**Dependence of the ionisation energy of CaTe (rock salt) on thickness of a film with (110) faces**

The search described here concerns the thickness of a film with (110) faces at which the ionisation energy of CaTe (rock salt) attains 4.320 eV, allowing a deviation of 0.010 eV. It relies on calculations with PBEsol, run in GPAW. Results can be obtained at 6.7, 11.1, 15.6 and 20 Å, and at no other settings.

The first run, at 11.1 Å, gives 4.198 eV.

This value is too low, and a single run does not indicate in which direction to proceed. A second run is therefore made at 6.7 Å, giving 3.949 eV.

Since the last change led away from the target, a setting on the other side, 15.6 Å, is tried next. It gives 4.285 eV.

The direction of the last step was correct, but its size was insufficient, so a run at 20 Å, beyond the previous setting, follows. It gives 4.318 eV.

The result is therefore close enough to the target of 4.320 eV, and the search ends after four runs.